## Selecting from crystals of space group P-43m that contain phosphorus by elastic constant C44

Of 13 crystals of space group P-43m that contain phosphorus, the aim was to identify one with an elastic constant C44 of 41.2 GPa, to within 4.0 GPa. The elastic constant C44 was obtained with PET-OMAD-S in UPET, candidate by candidate. Before the search, the mean nearest-neighbour distance of every candidate was available from earlier work, and these values were tabulated as follows.

```
candidate,mean nearest-neighbour distance (Å)
Ga4SbP3,2.41
B4SbP3,2.01
Al4As3P,2.41
Mg3Sb2P4,2.63
Zn3Cu3P4,2.34
GaB3P4,2.04
Al4P3N,2.12
B4PN3,1.66
Cu3PSe4,2.33
In4SbP3,2.60
Al4SbP3,2.42
Al4PN3,1.99
In4AsP3,2.56
```

For crystals of space group P-43m that contain phosphorus, a larger mean nearest-neighbour distance had mostly coincided with a lower elastic constant C44 in earlier results, so candidates were selected with this in mind.

The first candidate was Al4As3P, whose elastic constant C44 came out as 49.1 GPa.

Since the result was too high, the next candidate was chosen with a larger mean nearest-neighbour distance. This was Al4SbP3 (2.42 Å), which gave 47.5 GPa.

As the result lay above the target, In4AsP3 was taken next for its larger mean nearest-neighbour distance of 2.56 Å, and it gave 40.4 GPa.

The search therefore ended with this crystal, which came within the tolerance of the target.